### A target heat capacity at 300 K among crystals of two elements

The question is which of 13 crystals of two elements has a heat capacity at 300 K of 23.6 J/(K·mol of atoms), within 0.2 J/(K·mol of atoms). The heat capacity at 300 K is calculated one candidate at a time with PET-OMAD-S in UPET 0.3.1.

The candidates and their volumes per atom, known from earlier calculations, are shown in the table below.

```
candidate,structure,volume per atom (Å³)
Cd3Pd2,P-3m1,19.182
IrRu3,Cu3Au type,13.521
CdSe,zinc blende,28.148
ScRh3,Cu3Au type,14.475
NbB,Cmcm,11.236
RuAs2,Pnnm,16.611
RuP4,P2_1/c,15.175
BaSr3,Fm-3m,52.918
Sr2Bi,I4/mmm,37.842
TiZn3,Cu3Au type,14.309
Hf2Si,I4/mcm,18.223
HfPt,Cmcm,18.274
ReSi,P2_13,13.476
```

Within crystals of two elements, the volumes per atom and heat capacities at 300 K from earlier results mostly rise together. A larger volume per atom thus points to a higher heat capacity at 300 K. This guides which candidate is tried next.

The first candidate is Sr2Bi. Its heat capacity at 300 K comes out as 25.0 J/(K·mol of atoms).

The target is lower than this result. A candidate with a smaller volume per atom is therefore chosen. CdSe, at 28.148 Å³, gives 24.1 J/(K·mol of atoms).

A straight line through the last two results puts the target at a volume per atom of about 22.762 Å³. Of the crystals left, Cd3Pd2 comes nearest with 19.182 Å³, and it gives 25.1 J/(K·mol of atoms).

The result for Cd3Pd2 moved away from the target, against the rule of thumb. So volume per atom is not all that counts. To bring the value down, we go to a crystal with a smaller volume per atom: NbB, at 11.236 Å³. This gives 19.0 J/(K·mol of atoms).

The target is estimated at a volume per atom of about 17.228 Å³ by a straight line through the last two points, and RuAs2, with 16.611 Å³, is the closest remaining choice. It gives 23.2 J/(K·mol of atoms).

From a linear estimate through the last two points, the target lies at a volume per atom of about 17.123 Å³. Hf2Si, at 18.223 Å³, comes closest and returns 23.5 J/(K·mol of atoms).

This crystal fulfils the target of 23.6 J/(K·mol of atoms). The search is complete.